## Selecting among crystals of two elements by refractive index

The task is to find a crystal with a refractive index of 1.737, within 0.040, among 8 crystals of two elements. Each candidate is calculated separately with PBE+D3(BJ) in Quantum ESPRESSO. A separate relaxation with PBE supplied the crystal structures.

Previous calculations supply the band gap for all candidates. They are listed below.

```
candidate    structure  band gap (eV)
SrCl2         fluorite          5.234
CsBr         CsCl type          4.246
AlP        zinc blende          1.625
SiC        zinc blende          1.379
AlN          NiAs type          4.764
CsI          CsCl type          3.676
CsCl         CsCl type          5.006
AlN           wurtzite          4.065
```

Among crystals of two elements, a larger band gap has in earlier results mostly gone together with a lower refractive index. The search draws on this tendency. For SrCl2, the first candidate, the calculation yields 1.696. Since the value is too low, the next candidate should have a smaller band gap. For CsCl (5.006 eV), the result is 1.656. With CsCl, the search moves away from the target. The band gap clearly does not account for everything. We proceed nonetheless. The next candidate, CsBr, has a smaller band gap of 4.246 eV, since the last result was too low. It gives 1.712. This meets the target of 1.737 within the tolerance. The crystal sought has been found after three runs.